Finding the biaxial strain in the (001) plane that gives HfH2 (I4/mmm) the wanted basal-plane product of resistivity and mean free path

Let's find, for HfH2 (I4/mmm), the biaxial strain in the (001) plane at which the basal-plane product of resistivity and mean free path is 17.42 ×10⁻¹⁶ Ω m², allowing 0.10 ×10⁻¹⁶ Ω m² either way. The calculations are done with LDA in VASP. Here the choice is fixed in advance: a run is possible at -1.6, -0.8, 0, +0.8 and +1.6 % and at no other setting.

Starting with 0 %, the result is 18.79 ×10⁻¹⁶ Ω m². Higher than we want. A single run can't show the direction, so we take -1.6 % next and get 17.41 ×10⁻¹⁶ Ω m². Close enough to 17.42 ×10⁻¹⁶ Ω m², and the search ends after two runs.